The aim is to find, among 8 crystals that contain bismuth, a crystal whose band gap is 1.970 eV within 0.040 eV. We calculate one candidate after another, using PBEsol+U in SIESTA. The table below lists the known mean atomic mass of each candidate.

```
candidate         mean atomic mass (u)
AgMo2BiO8 (I-4)                     53
ScFeBi2O6 (R3)                      61
BiFeO3 (R3c)                        63
HfNiBi2O6 (R3)                      75
Cr2AgBiO8 (I-4)                     46
NiPbBi2O6 (R3)                      78
CrAgMoBiO8 (I-4)                    49
NiSnBi2O6 (R3)                      69
```

Within crystals that contain bismuth, earlier results show the mean atomic masses and band gaps mostly rising together, with a higher mean atomic mass usually meaning a larger band gap. This is what guides our choice.

For the first candidate, CrAgMoBiO8, the calculation gives 1.356 eV.

Too low, so we move to a higher mean atomic mass and try NiSnBi2O6 (69 u). Its result is 2.356 eV.

A linear estimate from the last two results places the target near a mean atomic mass of 61 u. The closest remaining candidate is ScFeBi2O6, at 61 u, which gives 1.999 eV.

So this is the crystal in question, and no further candidates need to be checked.